### Searching crystals of three elements for a target minimum direct gap

Among 10 crystals of three elements, one with a minimum direct gap of 2.51 eV, within 0.10 eV, was searched for by calculating candidates one by one with HSE06@PBE in GPAW 26.7.0. Each structure had been relaxed with r2SCAN before the present calculations. Known values of the mean atomic mass for all candidates are given in the following table.

```
candidate  structure  mean atomic mass (u)
Al3As2P        I-4m2                    44
Mg2TeS        P4/mmm                    52
AlGa2As3          Cm                    65
CsCdBr3     P6_3/mmc                    97
Pb6Te5Se       P-3m1                   163
CsSnBr3         Pnma                    98
Al2Sn2O7        C2/m                    37
ZnGe3O7           C2                    36
Mg5ZnO6         P2/m                    24
SnSiO4        C222_1                    35
```

For crystals of three elements, earlier results indicate that the minimum direct gap is mostly smaller where the mean atomic mass is higher. This served as a guide in the search.

1. For Mg2TeS, the first candidate, the calculated minimum direct gap is 2.05 eV.
2. The result falls short of the target. Moving to a lower mean atomic mass, we calculated Al2Sn2O7 (37 u) and obtained 3.47 eV.
3. Following the linear estimate of about 47 u for the mean atomic mass, the next candidate was Al3As2P (44 u), which yields 2.52 eV.

No other candidates were needed, because this crystal meets the target of 2.51 eV within the tolerance.